A search was made among 9 crystals of space group P-43m for a formation energy of -1.61 eV/atom, within 0.05 eV/atom, with each candidate calculated in turn using PBE+D3(BJ) in CP2K 2026.2.

Values of the mean atomic mass, already known for every candidate, are given in the table below.

| candidate | mean atomic mass (u) |
|---|---|
| Mg4GeBr4 | 54.39 |
| In4SbP3 | 84.25 |
| Ga4AsP3 | 55.84 |
| Zn4Te3Se | 90.41 |
| Al4Sb3As | 68.52 |
| Ca4GeBr4 | 61.40 |
| Ga4As3P | 66.83 |
| Li7AgO4 | 18.37 |
| GeSn4C3 | 72.94 |

Earlier work on crystals of space group P-43m had shown a general tendency for a higher mean atomic mass to accompany a higher formation energy, and the search followed this tendency.

For Ca4GeBr4, the first candidate, the calculated formation energy was -1.44 eV/atom. The value lay above the target, so the search moved to a lower mean atomic mass. For Mg4GeBr4, with 54.39 u, the calculation gave -0.81 eV/atom. For Mg4GeBr4, the result moved in the wrong direction, so the mean atomic mass alone did not determine the outcome. To lower the result, a candidate with a lower mean atomic mass was selected, namely Li7AgO4 (18.37 u). It gave -1.61 eV/atom. This crystal satisfied the requirement of -1.61 eV/atom, and the search closed after three runs.